## Screening crystals of space group R3m for a target minimum direct gap

For 16 crystals of space group R3m, the minimum direct gap is computed candidate by candidate with r2SCAN+D3(BJ) in the unnamed plane-wave code until one reaches 3.0 eV within 0.1 eV.

Prior values of mean atomic mass for every candidate are given in the table below.

```
candidate  mean atomic mass (u)
MoO2                      42.65
InS                       73.44
MgGaInO4                  38.98
MoSe2                     84.63
Lu4TeSeC2                116.31
ZnS                       48.72
Sc4TeSeC2                 51.30
Si4GeC5                   24.50
GaInTeSe                  97.78
Zn3GaInO6                 43.33
Cs4CdAsP                 107.14
WTeSe                    130.14
ZnSnSe2                   85.51
AlAgSeS                   61.47
InSbTe2Se                114.15
InGaZnO4                  44.85
```

The selection is guided by earlier results for crystals of space group R3m: in these, the minimum direct gap mostly falls as the mean atomic mass rises. The first calculation, for Sc4TeSeC2, yields 0.7 eV. The value falls short of the target. Si4GeC5, whose mean atomic mass is lower at 24.50 u, is calculated next. It gives 3.7 eV. From a linear fit to the last two results, the target corresponds to a mean atomic mass near 30.75 u. MgGaInO4, at 38.98 u, is calculated next: 3.0 eV. As this result lies within tolerance of the target value, this crystal is the one sought.